We wish to know the biaxial strain in the (0001) plane at which the density of MoP (NiAs type) comes to 7.262 g/cm³, give or take 0.010 g/cm³. Calculations with PBEsol, carried out in the unnamed code, will settle the question. The settings at which a run can be made are 0, +1, +2 and +3 %, and none besides.

Starting at +3 %, the result is 7.167 g/cm³.

As the current value is too low and stretching a crystal usually lowers its density, the search moves to +1 %. This gives 7.357 g/cm³.

The straight line through the last pair of points crosses the target at about +2.0 %, so the next run is at +2 %, the nearest setting. It yields 7.260 g/cm³.

The value is now close enough to 7.262 g/cm³, and no further runs are needed.